We want the volume per atom of Cu (fcc) to be 11.510 Å³, within 0.050 Å³. The question is which pressure gives this. Calculations with EAM in LAMMPS 22 Jul 2025 answer it. The runs can be done at 0, 4, 8, 12 and 16 GPa. No other settings are possible.

Start with 0 GPa. The calculation returns 11.810 Å³. We have a value that is too high. It is known that pressure lowers the volume per atom. This points to 8 GPa as the next setting. That run gives 11.213 Å³. Draw a straight line through the last two results. It meets the target near 4.0 GPa. We run at 4 GPa, the closest setting. The result is 11.492 Å³. This value is close enough to the target of 11.510 Å³. The search stops here.